We look among 14 crystals of space group Cm for one with a mean nearest-neighbour distance of 2.4192 Å, within 0.0300 Å. The mean nearest-neighbour distance is calculated with PBEsol in VASP 6.6.1, one candidate after another.

For every candidate we already know the mean atomic mass, as given in the following table.

| candidate | mean atomic mass (u) |
|---|---|
| Al3Ga2InP2N4 | 37.8 |
| Hg2PbTe2Se | 157.1 |
| GaIn2N3 | 56.9 |
| FeAuTe2 | 127.0 |
| CoPt6IrSi8 | 102.9 |
| CdGeAs2 | 83.7 |
| NaLaZr2O6 | 44.0 |
| Sc3Ga2InN6 | 39.4 |
| AlGa2In2BAs6 | 71.4 |
| Cd5Te3Se2 | 110.3 |
| GeAs2Te2S2 | 77.4 |
| Mg3ZnSe4 | 56.8 |
| HfTaNb5N7 | 65.9 |
| Al3In3As2P4 | 58.3 |

The search is guided by a trend seen in earlier results for crystals of space group Cm, namely that those with a higher mean atomic mass mostly also have a larger mean nearest-neighbour distance. For NaLaZr2O6, the first candidate, the calculation yields 2.1255 Å. The result lies below the target, and we therefore turn to a crystal with a higher mean atomic mass: GeAs2Te2S2, whose mean atomic mass is 77.4 u. It gives 2.4387 Å. This crystal therefore meets the target of 2.4192 Å within the tolerance, and the search ends after two runs.